Selecting among crystals of space group P-6m2 by basal-plane thermal expansion coefficient at 300 K

The question is which of 13 crystals of space group P-6m2 has a basal-plane thermal expansion coefficient at 300 K of 6.0 ×10⁻⁶/K, within 0.6 ×10⁻⁶/K. The basal-plane thermal expansion coefficient at 300 K is calculated with PBEsol in VASP, one candidate at a time.

The following table collects the shear modulus of each candidate from earlier calculations.

\begin{tabular}{lr}
\hline
candidate & shear modulus (GPa) \\
\hline
Ta2NbN3 & 248.4 \\
TiMoN2 & 228.2 \\
SiC & 157.8 \\
NiRu3 & 161.3 \\
Al2CuPt & 51.8 \\
NiRh3 & 105.5 \\
Al3Rh & 33.3 \\
NbVN2 & 236.6 \\
TiNbC2 & 80.5 \\
TiNbN2 & 188.3 \\
Al2NiCu & 69.0 \\
ZrMoC2 & 147.3 \\
BaScGeH & 28.7 \\
\hline
\end{tabular}

Within crystals of space group P-6m2, those with a higher shear modulus have mostly shown a smaller basal-plane thermal expansion coefficient at 300 K in earlier results, and the selection follows this rule.

Al2NiCu comes first and gives 17.2 ×10⁻⁶/K.

The value is too high, which points to a higher shear modulus. The next candidate, TiMoN2 at 228.2 GPa, gives 5.2 ×10⁻⁶/K.

A value that is too low calls for a lower shear modulus, so TiNbN2, whose shear modulus is 188.3 GPa, is calculated next, giving 5.7 ×10⁻⁶/K.

This crystal is the one sought, which ends the search after three runs.